There are 12 candidates, all of them crystals that contain sulfur. We want one with a minimum direct gap of 1.3 eV, accurate to 0.1 eV. The calculations use PBEsol, run in Quantum ESPRESSO 7.5.

For each candidate, the formation energy is known from earlier work. We list them here.

```
candidate   structure  formation energy (eV/atom)
MgCd3Se2S2       P3m1                       -0.76
PtSnS4           Imma                       -0.45
Zn5Se4S         I-4m2                       -0.69
InCd2CuS4       I-42m                       -0.57
TaNbS5           P2/m                       -0.65
Bi4Te3S3           Cm                       -0.27
Be4CdSe3S2      I-4m2                       -0.80
MgPb3S4          R-3m                       -0.75
NaLaSO         P4/nmm                       -2.34
Ba2MgSO6        Fm-3m                       -2.18
NaLiS2           P3m1                       -0.89
Zn10TeSe8S         Cm                       -0.64
```

Among crystals that contain sulfur, a higher formation energy mostly goes with a smaller minimum direct gap. This is known from earlier results. It helps us choose the next candidate.

A first calculation for Bi4Te3S3 yields a minimum direct gap of 0.5 eV. That value is too low. A lower formation energy should help, so we try Be4CdSe3S2 (-0.80 eV/atom). The result is 2.0 eV. A linear estimate from the last two results suggests a formation energy of about -0.55 eV/atom. Among those left, InCd2CuS4 is nearest, at -0.57 eV/atom. Its result is 0.2 eV. The linear estimate gives a formation energy of -0.71 eV/atom. The best match left is Zn5Se4S, at -0.69 eV/atom. The calculation gives 1.3 eV. This lies within the tolerance. The search therefore stops at this crystal.